We determine at what biaxial strain in the (110) plane the Fermi velocity of Sn (I4_1/amd) comes to 13.37 ×10⁵ m/s within a tolerance of 0.02 ×10⁵ m/s. The calculations are carried out with r2SCAN+D3(BJ) in VASP. Before these calculations, the crystal structures had been relaxed with PBEsol. Within the present set of calculations, the setting can take only the values -0.5, 0, +0.5 and +1 %, and values in between are not accessible.

Starting at 0 %, we obtain 13.53 ×10⁵ m/s. The result lies above the target. One run alone does not reveal the direction in which to move, so we try +1 % next and obtain 13.33 ×10⁵ m/s. The target is enclosed by the values at 0 % and +1 %. A run at the intermediate setting +0.5 % gives 13.44 ×10⁵ m/s. The target of 13.37 ×10⁵ m/s is bracketed by the results for +0.5 % and +1 %, two neighbouring settings, but both remain outside the tolerance. Of the two, +1 % comes closest with 13.33 ×10⁵ m/s. Linear interpolation suggests that the target would be met at about +0.82 %.

The following table gives every run of the procedure in the sequence in which it was performed.

```
strain (%),mean Fermi velocity (×10⁵ m/s)
0,13.53
1,13.33
0.5,13.44
```